This search looks for the strain along [100] under uniaxial stress that gives Zn2GeSnN4 (Pc) a volume per atom of 12.75 Å³. The tolerance is 0.02 Å³. Each run uses PET-OMat-S in UPET. The search is limited to -2, -1, 0, +1 and +2 %. Runs cannot be made at any other setting.

A first calculation at 0 % gives 12.83 Å³. The value so far is too high. It is known that stretching a crystal usually gives it more volume. The next setting is therefore -1 %. It gives 12.76 Å³. The target is met. The search ends here, after two runs.